# The density of Ta3NbO10 (Pmm2) as a function of strain along [001] under uniaxial stress

To determine the strain along [001] under uniaxial stress that gives Ta3NbO10 (Pmm2) a density of 7.445 g/cm³ (within 0.006 g/cm³), I performed calculations with r2SCAN in VASP. Calculations are available only at the following settings: 0, +1.5, +3 and +4.5 %.

At 0 %, the starting point, the result is 7.575 g/cm³. The search has so far produced a value that is too high. As stretching a crystal usually lowers its density, the setting to try next is +1.5 %. Its result is 7.538 g/cm³.

The straight line through the previous two results meets the target near +5.3 %. I chose +4.5 % as the closest setting and obtained 7.449 g/cm³. With this result inside the tolerance, no further runs are needed. The search took three runs.

The following table gathers the runs described above in the order in which they were made.

```
strain (%)  density (g/cm³)
0                     7.575
1.5                   7.538
4.5                   7.449
```